## Lattice parameter a of HfTeS (single layer) as a function of share of Te replaced by Se

Target: a lattice parameter a of 3.7408 Å for HfTeS (single layer), to within 0.0040 Å. Variable: share of Te replaced by Se. Calculations: PBEsol, GPAW 26.7.0. Calculations are available only at 0, 25, 50, 75 and 100 %.

At 100 %, the calculation yields 3.6567 Å. Run 1 was placed at a boundary setting and returned a value below the target. All remaining candidates lie on one side of it. The next run, at 75 %, returned 3.6796 Å.

A straight line through the last two runs reaches the target at about 8 %. The nearest available setting is 0 %, which gives 3.7435 Å. The deviation from the target 3.7408 Å is within the tolerance, so the search stops here.